For Ti8C5 (R-3m), the biaxial strain in the (0001) plane is to be found at which the density equals 4.480 g/cm³ to within 0.005 g/cm³. The question is answered by calculations with r2SCAN, using the unnamed plane-wave code. No settings other than 0, +0.5, +1 and +1.5 % were considered in the calculations.

A first run is made at 0 %. It gives 4.581 g/cm³. The next run used +0.5 %, which gave 4.547 g/cm³. This setting was chosen on the side indicated by physics, since stretching a crystal usually lowers its density and the preceding value was too high. A straight line through the last two runs reaches the target at about +1.49 %. The nearest available setting is +1.5 %, which gives 4.481 g/cm³. With 4.481 g/cm³ at +1.5 %, the target is reached. The search required three runs.